Finding a crystal with a set formation energy among crystals that contain lutetium

Among 12 crystals that contain lutetium, I am looking for one with a formation energy of -2.453 eV/atom, within 0.100 eV/atom. I calculate the formation energy one candidate at a time with AM05 in SIESTA 5.4.2. The table below gives the mean nearest-neighbour distance of each candidate, as known from earlier calculations.

| candidate | mean nearest-neighbour distance (Å) |
|---|---|
| LuSc2AlN4 (I-4m2) | 2.1727 |
| SrLuCuS3 (Cmcm) | 2.4871 |
| LuPO4 (I4_1/amd) | 1.6713 |
| LuAlO3 (R3c) | 1.9417 |
| LuScP2O8 (I-4m2) | 1.6628 |
| Lu2Zn17 (R-3m) | 2.5393 |
| LuAl2InO6 (R3) | 1.9431 |
| LuGaO3 (R3c) | 1.9979 |
| LuAu (CsCl type) | 3.0115 |
| NaLiLu2O4 (I-4m2) | 2.2327 |
| LuNbO4 (P2/c) | 1.9651 |
| LuYZn17 (R3m) | 2.5470 |

I used a trend from earlier results for crystals that contain lutetium. Those with a larger mean nearest-neighbour distance mostly also have a higher formation energy.

First I calculated LuNbO4, and the formation energy is -3.264 eV/atom.

The value is too low. So the next pick is NaLiLu2O4, whose mean nearest-neighbour distance is larger, at 2.2327 Å. It gives -2.908 eV/atom.

Drawing a straight line through the two latest results suggests a mean nearest-neighbour distance of roughly 2.5747 Å. The closest remaining crystal is LuYZn17, at 2.5470 Å, which yields -0.261 eV/atom.

Since the result is too high, I moved to SrLuCuS3, whose mean nearest-neighbour distance is smaller at 2.4871 Å. The result is -1.732 eV/atom.

After four runs, I have not found the crystal I was looking for. From the results so far and the rule behind the search, it should have a mean nearest-neighbour distance between 2.2327 Å and 2.4871 Å, but none of the candidates I have not yet tried falls in that range. The closest result was that of NaLiLu2O4, at -2.908 eV/atom.